Searching crystals of space group Imm2 for a target density

The task is to find, among 13 crystals of space group Imm2, the one with a density of 4.8 g/cm³ within 0.2 g/cm³. Calculations with MACE-MPA-0 in MACE treat the candidates one by one. The following table lists the mean atomic mass of each candidate, which is already known.

```
candidate    mean atomic mass (u)
GaIn2AsN2                      67
In3BiAsP                      110
PdPtW                         162
Al2GaAsP2                      43
AlGa2Sb2As                     81
LaYAl2O6                       38
Al2InSbN2                      53
TaReTe2S2                     114
Zn2BeTeS2                      55
Sc2GeTe2Se2                    82
MgZn4S3O2                      41
KNa2AuO2                       52
BaZrAl2O6                      38
```

The search relies on a trend from earlier results for crystals of space group Imm2: where the mean atomic mass is higher, the density is mostly higher as well.

The search starts with TaReTe2S2, whose density comes out at 8.2 g/cm³. The result exceeds the target. The search moves to a lower mean atomic mass and takes Sc2GeTe2Se2 (82 u), which gives 5.1 g/cm³. A straight line through the last two results puts the target at a mean atomic mass of about 79 u. Among the remaining candidates, AlGa2Sb2As comes nearest (81 u) and gives 4.9 g/cm³. AlGa2Sb2As gives 4.9 g/cm³ and thus meets the target. This ends the search after three runs.